**Finding the strain along [001] under uniaxial stress that gives BeSiN2 (I-42d) a chosen mean nearest-neighbour distance**

Our task is to find the strain along [001] under uniaxial stress at which BeSiN2 (I-42d) has a mean nearest-neighbour distance of 1.7521 Å, within 0.0004 Å. Calculations with PET-OMat-S+D3(BJ), run in UPET 0.3.1, will answer it. We can carry out runs at -1.2, 0, +1.2 and +2.4 % and at no other settings.

The search opens with a run at 0 %, which gives 1.7494 Å.

So far the value is too low. Physics gives a clear hint here: stretching a crystal usually moves its atoms apart. Following that hint, we move to +2.4 % and obtain 1.7554 Å.

Drawing a straight line through the last two results, we expect the target at roughly +1.1 %. We run at +1.2 %, the closest available setting, and obtain 1.7523 Å.

That is close enough to the target of 1.7521 Å, so we stop.